Search for a given minimum direct gap among crystals of four elements

Which of 9 crystals of four elements has a minimum direct gap of 5.124 eV, within a tolerance of 0.200 eV? To answer this, the minimum direct gap is computed for each candidate in turn with r2SCAN0 in the unnamed plane-wave code. Structural relaxation preceded these calculations and was performed with PBE. The candidates and their known values of the mean atomic mass are presented in the following table.

| candidate | mean atomic mass (u) |
|---|---|
| In4SbAsP2 (R3m) | 90 |
| Ga4SbAsP2 (R3m) | 67 |
| NaTi2BiO6 (R3) | 42 |
| Sc2P3H3O9 (P6_3/m) | 19 |
| HfSiN2O (P2_1) | 50 |
| ZnHgTeSe (R3m) | 118 |
| ZnCdTeSe (R3m) | 96 |
| ZnPbTeSe (R3m) | 120 |
| ZrSiN2O (P2_1) | 33 |

Prior results for crystals of four elements suggest that the minimum direct gap is mostly smaller where the mean atomic mass is higher, and the search makes use of this relation.

1. The first calculation concerns Ga4SbAsP2 and yields a minimum direct gap of 1.011 eV.
2. The value lies below the target. The next candidate is therefore Sc2P3H3O9, with a lower mean atomic mass of 19 u, and its calculation yields 7.915 eV.
3. According to a straight line through the two most recent results, the target corresponds to a mean atomic mass of about 38 u. The candidate closest to this value is NaTi2BiO6, with 42 u, and it produces 5.255 eV.

The value lies within the tolerance of the target, and the crystal sought has been identified after three runs.